The target is a band gap of 1.24 eV for AlGa4P5 (R3m), to within 0.02 eV. The setting varied is biaxial strain in the (0001) plane, and each run uses LDA in CP2K. Structural relaxation preceded these calculations and was done with r2SCAN. The data cover the settings 0, +0.8, +1.6 and +2.4 % and no others.

The first run, at 0 %, gives 1.47 eV. Too high a value at the very first setting, which lies at one end of the range, leaves settings on one side only. Of these, +0.8 % is tried next and gives 1.43 eV. A further step in the same direction, to +1.6 %, returns 1.24 eV. The search is complete after three runs, since the result lies within the tolerance.